## Finding a crystal with a set volume per atom among crystals that contain lead

Which of these 14 crystals that contain lead has a volume per atom of 24.38 Å³, within 0.60 Å³? To answer that, the candidates were calculated one at a time with PBE+D3(BJ) in VASP 6.6.1.

Before starting, we already had the mean atomic mass for all candidates, given in the following table.

```
candidate   structure  mean atomic mass (u)
GePbAs2           R3m                   107
Ba2SnPbCl8       P4mm                    74
ZrPb3Se4S4       P3m1                    96
Ba2SnPbH8        P4mm                    51
PdPbBi           I4mm                   174
AuPb2          I4/mcm                   204
PbI2           P6_3mc                   154
Sn3PbO4          Pmm2                    78
ZnPb3O4          I4mm                    94
CdPbSeS          P3m1                   108
MgPbSeS          P3m1                    86
CaPbF4         P4/nmm                    54
Sr3PbO          Pm-3m                    97
Al2SiPbO6       P-3m1                    39
```

Earlier results for crystals that contain lead show that those with a higher mean atomic mass mostly have a larger volume per atom. That gives a sensible way to choose which candidate to try. The search begins with Al2SiPbO6. Its volume per atom is 11.49 Å³. Since the value falls short, the next candidate is CdPbSeS, whose mean atomic mass of 108 u is higher. The result is 28.72 Å³. The last two results, joined by a straight line, reach the target at a mean atomic mass near 91 u. ZnPb3O4 is the nearest remaining candidate, at 94 u, and comes out at 19.03 Å³. The result is below the target. I therefore moved to a crystal with a higher mean atomic mass, namely GePbAs2 (107 u), which gives 30.04 Å³. From a linear estimate based on the last two results, a mean atomic mass of about 100 u is needed. Among the remaining crystals Sr3PbO, at 97 u, is nearest to that. It gives 27.26 Å³. This is more than the target, which points toward a lower mean atomic mass. ZrPb3Se4S4, with 96 u, gives 24.27 Å³. That is close enough to 24.38 Å³, so the search stops with this crystal.